Which biaxial strain in the (001) plane brings the density of In6AsP5 (Pm) to 4.72 g/cm³, within 0.01 g/cm³? PBEsol calculations in VASP 6.6.1 give the answer. Calculations can be done at 0, +1, +2 and +3 % and at no other settings.

Starting at 0 % gives 4.92 g/cm³. Because stretching a crystal usually lowers its density, a value that is too high points to +2 % as the next setting. It gives 4.79 g/cm³. Drawing a straight line through the last two results puts the target near +3.1 %. The closest available setting is +3 %, which gives 4.72 g/cm³. This is within tolerance of the target, so the search ends.